Dependence of the minimum direct gap of SiGe3Sn2N8 (Pm) on biaxial strain in the (001) plane

The biaxial strain in the (001) plane at which SiGe3Sn2N8 (Pm) has a minimum direct gap of 3.212 eV (tolerance 0.008 eV) is determined from a series of PBE0@PBE calculations with GPAW 26.7.0. The calculations used structures previously relaxed with PBE. Calculations are available only at -1, 0, +1 and +2 %.

An initial calculation at 0 % gives 3.177 eV.

The result lies below the target. To find out which way the value moves, a run at +2 % is made, giving 3.050 eV.

A straight line through the last two runs reaches the target at about -0.6 %. The nearest available setting is -1 %, which gives 3.211 eV.

This meets the target within the tolerance. No further runs were made.